Finding the strain along [0001] under uniaxial stress that gives Zn4CdSe4S (R3m) a chosen transverse strain

This search looks for the strain along [0001] under uniaxial stress at which the transverse strain of Zn4CdSe4S (R3m) equals -0.30 %, to within 0.04 %. All runs are done with Stillinger-Weber in LAMMPS. Runs can only be done at -1.5, -0.75, +0.75 and +1.5 %.

Starting at +0.75 %, the calculation gives -0.21 %. So far the result is too high. It is known that a crystal that is stretched in one direction usually shrinks across it. This points to +1.5 % as the next setting, which gives -0.42 %. No available setting meets the target. The neighbouring settings +0.75 % and +1.5 % give results on either side of -0.30 %, but both miss the tolerance. Closest is +0.75 %, at -0.21 %. Linear interpolation puts the target at about +1.07 %.